## A crystal with the wanted elastic constant C33 among crystals that contain oxygen

Question: which of 9 crystals that contain oxygen reaches an elastic constant C33 of 246.13 GPa, to within 8.00 GPa? Candidates are run one after another with N12 in VASP. Here is the mean nearest-neighbour distance for each candidate, taken from earlier calculations.

```
candidate    structure  mean nearest-neighbour distance (Å)
LuAuO2        P6_3/mmc                                2.071
Rb2KNb3O9         P3m1                                2.046
MgSiO3             R3c                                1.788
Mg2ZnCdO4         R-3m                                2.132
MgTiO3             R3c                                1.872
Sb2SeO2         I4/mmm                                2.414
K2O             rutile                                2.634
BaTiO3             R3m                                2.037
Rb2KTaNb2O9       P3m1                                2.059
```

For crystals that contain oxygen, earlier results point to a rule: a larger mean nearest-neighbour distance usually means a lower elastic constant C33. That guides the choice of candidates. Starting with Rb2KTaNb2O9, we get 219.54 GPa. That is too low, so next comes a crystal with a smaller mean nearest-neighbour distance: BaTiO3, at 2.037 Å. It gives 229.57 GPa. The result is below the target, so the next candidate should have a smaller mean nearest-neighbour distance. MgTiO3, with 1.872 Å, comes out at 267.82 GPa. We stopped here without finding a suitable crystal. Judging by the data collected and the rule that guided the choices, a mean nearest-neighbour distance from 1.872 Å to 2.037 Å is what's needed. None of the candidates not yet computed sits in that window. The best we got was 229.57 GPa, for BaTiO3.